Find the biaxial strain in the (0001) plane for which the in-plane stress of Cd2TeSe (R3m) is -2.36 GPa, to within 0.20 GPa. The in-plane stress comes from PET-OMat-S+D3(BJ) calculations in UPET 0.3.1. The available settings are -3, -1.5, +1.5 and +3 %. There are no runs at any other setting.

We start at +3 %. That gives 2.05 GPa.
The value so far is too high. Since more stretching needs more tensile stress, the next setting to try is +1.5 %, on the side that this points to. It gives 1.07 GPa.
Draw a straight line through the last two points: it hits the target near -3.8 %. We take -3 %, the closest setting, and get -2.26 GPa.
This lies within the tolerance of the target, and the search is done.